Question: at which biaxial strain in the (001) plane does the density of AlCuAgPt (Pmmm) reach 11.71 g/cm³, within 0.01 g/cm³? Calculations with LDA in SIESTA are used to find out. The available settings are -1.6, -0.8, 0, +0.8 and +1.6 %, and no others can be run.

First run at 0 %: 11.79 g/cm³.

Current value too high. As stretching a crystal usually lowers its density, +1.6 % is the setting to try now. It gives 11.65 g/cm³.

On a linear estimate the target lies at about +0.91 %. The closest setting that can be run is +0.8 %: 11.72 g/cm³.

This meets the target of 11.71 g/cm³. Search ends.